We want to find the share of Si replaced by Ge at which the Debye temperature of Si (diamond) reaches 395.58 K, within 10.00 K. We answer this with calculations using PBEsol in GPAW 26.7.0. Only the following settings are possible for the runs: 0, 25, 50, 75 and 100 %.

The first result, at 25 %, is 517.64 K. This is too high. One run does not show which way to go. So we make a second run at 0 %. It gives 623.17 K.

A straight line through the last two runs reaches the target at about 54 %. The nearest setting we can use is 50 %. It gives 450.49 K. The last two runs give a linear estimate of about 66 %. The nearest available setting is 75 %. It gives 395.43 K. That is close enough to the target of 395.58 K. The search stops here.